### A screen of films that contain oxygen by electron affinity

Among 9 films that contain oxygen, we look for one with an electron affinity of 3.2 eV, within 0.1 eV, calculating each candidate separately with HSEsol in VASP. The crystal structures had been relaxed with HSE06 before these calculations.

The band gap of each candidate is known from earlier calculations and is listed below.

| candidate | crystal structure | film | band gap (eV) |
|---|---|---|---|
| ZnMoO4(001) | P2/c | 9.7 Å | 4.622 |
| GaSiO3(11-20) | P-31m | 9.4 Å | 4.698 |
| CaAl2O4(010) | P2_1/m | 9.4 Å | 5.407 |
| SiO2(100) | rutile | 8.4 Å | 6.760 |
| Ga2O3(010) | Pbcn | 10.0 Å | 2.641 |
| NbAlO4(010) | P2_12_12 | 7.4 Å | 3.855 |
| Mg2ZnCdO4(11-20) | P3m1 | 8.3 Å | 2.840 |
| ZnAlNO(100) | Pca2_1 | 13.7 Å | 2.963 |
| SnO2(101) | rutile | 8.0 Å | 2.207 |

Earlier results indicate that, for films that contain oxygen, the electron affinity is mostly smaller where the band gap is larger. The choice of candidates follows this pattern. First in line is CaAl2O4(010), with a calculated value of 1.0 eV. To bring the value up, the search moves to a smaller band gap. With 2.963 eV, ZnAlNO(100) is chosen, and it gives 3.3 eV. This crystal is the one that was looked for, and the search ends here.